## Determination of the biaxial strain in the (11-20) plane that yields a prescribed density in RhRu (R-3m)

The aim is a density of 12.43 g/cm³ for RhRu (R-3m), with a tolerance of 0.02 g/cm³. The required biaxial strain in the (11-20) plane is located by a series of PET-OMat-S calculations in UPET 0.3.1. The settings considered here are restricted to -2.25, -1.5, -0.75 and 0 %.

Starting at 0 %, the calculation gives 12.18 g/cm³.

It is known that stretching a crystal usually lowers its density. With the current value too low, the calculation was therefore repeated at -0.75 %, which yielded 12.31 g/cm³.

A straight line through the last two runs reaches the target at about -1.44 %. The nearest available setting, -1.5 %, gives 12.44 g/cm³.

This lies within the tolerance, and the search was concluded after three runs.